**What thickness of a film with (010) faces gives TaNbAl6 (C2/m) the density of states near the Fermi level we want?**

The question here is which thickness of a film with (010) faces brings the density of states near the Fermi level of TaNbAl6 (C2/m) to 0.51 states/eV per atom, within 0.02 states/eV per atom. We answer it with r2SCAN calculations in the unnamed code. For the geometry, an earlier relaxation with PBEsol was used. Runs are possible at 3.8, 5.7, 7.7 and 9.6 Å, and at no other settings.

To begin with, a run at 9.6 Å gives 0.39 states/eV per atom. The opening run sat at one end of the range of settings, and its value was too low. With only one direction left to explore, we move to 5.7 Å, which produces 0.56 states/eV per atom. The target lies between the results at 5.7 Å and 9.6 Å, so the next run is at 7.7 Å, in between. It gives 0.52 states/eV per atom. This meets the target of 0.51 states/eV per atom within the tolerance, so no further runs are needed. In all, the search took three runs.